Our task is to find the strain along [010] under uniaxial stress at which SnBi2Se2S (Imm2) has a volume per atom of 27.45 Å³, within 0.01 Å³. We shall do this by running PBE calculations in VASP. Only the following settings are available for the runs: -0.5, 0, +0.5 and +1 %.

The first run, at +0.5 %, gives 27.54 Å³. With the value currently too high, we can use the fact that stretching a crystal usually gives it more volume. This points us to −0.5 %, which gives 27.37 Å³. A straight line through the last two runs reaches the target at about −0.03 %. The nearest setting available is 0 %, which gives 27.45 Å³. That falls within the tolerance, and the search is complete.